Here the biaxial strain in the (010) plane is varied until the volume per atom of Si6GeSnO16 (C2) comes to 15.53 Å³, allowing 0.06 Å³ either way. Each run is a rigid-ion Morse calculation in LAMMPS. Runs can be set up at -2, -1, 0, +1 and +2 %, but not at any setting other than these.

Starting at -1 %, the calculation gives 14.53 Å³. The value so far is too low. Since stretching a crystal usually gives it more volume, the next setting to try is +1 %, which gives 15.16 Å³. The linear estimate from the last two runs is about +2.2 %. The nearest setting I can use is +2 %, and it gives 15.51 Å³. This result is close enough to 15.53 Å³, and the search ends after three runs.